Calculations with MACE-MPA-0, run in MACE, were set up to find the share of Sr replaced by La at which the lattice parameter c of SrSi2 (I4_1/amd) reached 13.6883 Å, give or take 0.0200 Å. Only a fixed set of settings was available for the simulations: 0, 25, 50, 75 and 100 %.

The search began at 50 %, which gave 13.8603 Å. That was too high, and a single run could not show which way to go, so a second run followed at 100 %. It gave 14.1248 Å. A linear estimate from the last two runs put the target near 17 %, so the run was made at 25 %, the closest setting available. It gave 13.7985 Å. Since the last step had not gone far enough, a run at 0 % followed. It gave 13.6967 Å. This matched 13.6883 Å closely enough, and the search was complete.